The aim is to find the biaxial strain in the (0001) plane at which the volume per atom of Al5InN6 (P3m1) reaches 10.745 Å³, within 0.020 Å³. This is determined from PBEsol calculations in VASP. The available settings are limited to -3, -2, -1 and 0 %.

A first run at −1 % yields 11.082 Å³. So far the result is too high. It is known that stretching a crystal usually gives it more volume. This points to −2 % as the next setting, and it gives 10.920 Å³.

From a straight line through the two latest points, the target lies at about −3.1 %. At −3 %, the nearest setting, the result is 10.755 Å³. The value falls inside the tolerance, which ends the search.